Which of 12 crystals that contain tin has a band gap of 2.780 eV, within 0.100 eV? We calculate the band gap for one candidate at a time. Each run uses PBEsol in CP2K. The atomic positions and cells had already been relaxed with r2SCAN.

Each candidate comes with a known mean atomic mass. Here are the values.

```
candidate   structure  mean atomic mass (u)
WSnS4            Imma                    72
Ba3Nb2SnO9     P4/mmm                    57
Na2WSnO6          R-3                    44
HfSnO4           Pnc2                    60
Rb2SnBr6        Fm-3m                    85
Ba2TiSnO6        P4mm                    54
K2WSnO6         Fm-3m                    48
In4Ag3Sn         P4mm                   113
HfSiGeSnO8       Cmmm                    44
Sr2HfSnO6      P4/mmm                    57
V6AlSn           Pm-3                    56
Cu3AuSn4        P-3m1                   108
```

For crystals that contain tin, earlier results link two properties. A higher mean atomic mass mostly comes with a smaller band gap. We pick candidates with this in mind. We begin with Rb2SnBr6, which gives 1.127 eV. Too low. We move to a lower mean atomic mass and choose Ba3Nb2SnO9 (57 u). The result is 0.000 eV. Ba3Nb2SnO9 did not behave as the rule of thumb predicts. Its result moved away from the target. The mean atomic mass is only a rough guide. We go on. We are below the target. Next is Na2WSnO6, with a lower mean atomic mass of 44 u. Its result is 2.847 eV. The value agrees with 2.780 eV within the tolerance. So this crystal is the one we wanted.